Adjustment of the share of Pb replaced by Sr to reach a chosen mean nearest-neighbour distance for PbO (P4/nmm)

For PbO (P4/nmm), we look for the share of Pb replaced by Sr giving a mean nearest-neighbour distance of 2.404 Å, accepting results within 0.002 Å. The calculations use rVV10 in the unnamed plane-wave code. Calculations can be carried out only at 0, 25, 50 and 75 %, so any answer is restricted to these settings.

The first run, at 0 %, gives 2.364 Å.

With the first run at the limit of the range giving too low a value, the remaining settings all lie on one side of it. Of these, 25 % is taken next. The result is 2.376 Å.

Drawing a straight line through the two most recent points suggests about 83 %. The closest setting that can be used is 75 %, yielding 2.409 Å.

The runs at 25 % and 75 % fall on either side of the target. A run at 50 %, which lies between them, yields 2.404 Å.

The result is close enough to 2.404 Å, and the search stops here after four runs.